## Matching a wanted elastic constant C33 within crystals of space group P6/mmm

Which of 14 crystals of space group P6/mmm has an elastic constant C33 of 392.9 GPa, within 20.0 GPa? We calculate the elastic constant C33 one candidate at a time with r2SCAN in GPAW 26.7.0. Below is the mean nearest-neighbour distance of each candidate, as obtained in earlier calculations.

| candidate | mean nearest-neighbour distance (Å) |
|---|---|
| VB2 | 1.92 |
| ScB2 | 2.05 |
| Ta | 2.72 |
| LaAl3Ag2 | 2.81 |
| SrSn2 | 3.16 |
| Zr | 2.99 |
| SrGa2 | 2.82 |
| LaAl3Pd2 | 2.74 |
| TaB2 | 2.00 |
| YB2 | 2.17 |
| Ti | 2.70 |
| Li2Pt | 2.50 |
| HfB2 | 2.05 |
| MoB2 | 1.96 |

Earlier results for crystals of space group P6/mmm show that those with a larger mean nearest-neighbour distance mostly have a lower elastic constant C33. This guides the choice of candidates.

The first result, for LaAl3Pd2, is 210.9 GPa. To raise the value, the next candidate has a smaller mean nearest-neighbour distance. This is YB2 at 2.17 Å, giving 357.9 GPa. Since the value is below the target, we turn to ScB2, with a smaller mean nearest-neighbour distance of 2.05 Å. It returns 390.8 GPa. With this, the crystal that was looked for is found.